# The biaxial strain in the (0001) plane at which Al2PN (R3m) attains a prescribed Poisson's ratio

We determine the biaxial strain in the (0001) plane for which the Poisson's ratio of Al2PN (R3m) comes to 0.305, within 0.002, by a sequence of calculations with PBE+D3(BJ) in Quantum ESPRESSO 7.5. At settings other than -2.4, -1.6, -0.8 and 0 %, no runs could be done.

The search begins at 0 %, where the result is 0.285.

The first run was made at one end of the available range of settings, and its value was too low. Only settings on one side therefore remain, and the next run, at -1.6 %, gives 0.306. With this value the tolerance is met, and the search is complete.